## Screening crystals of space group R-3 by density

The task is to identify which of 12 crystals of space group R-3 has a density within 0.20 g/cm³ of 7.09 g/cm³, calculating the density with PET-OMat-S in UPET for one candidate at a time. The mean atomic mass of each candidate is already known and listed below.

| candidate | mean atomic mass (u) |
|---|---|
| TiZnO3 | 32.2 |
| MnGeO3 | 35.1 |
| FeCo3Se8 | 72.0 |
| ScAlBr6 | 68.9 |
| FeNiC2O6 | 23.5 |
| Rh3Te8 | 120.9 |
| LaFe2BiO6 | 55.6 |
| Ta3Nb3Sb2 | 133.1 |
| Si5P6O25 | 20.2 |
| Ba2ScTaS6 | 69.3 |
| FeAgC2O6 | 28.4 |
| CaSnO3 | 41.4 |

The search draws on a trend seen earlier for crystals of space group R-3: a higher mean atomic mass mostly comes with a higher density.

For Si5P6O25, the first candidate, the density comes out at 2.70 g/cm³. Below target, so the search moves to FeCo3Se8, with a higher mean atomic mass (72.0 u), and obtains 7.23 g/cm³. The search therefore ends: this is the crystal sought.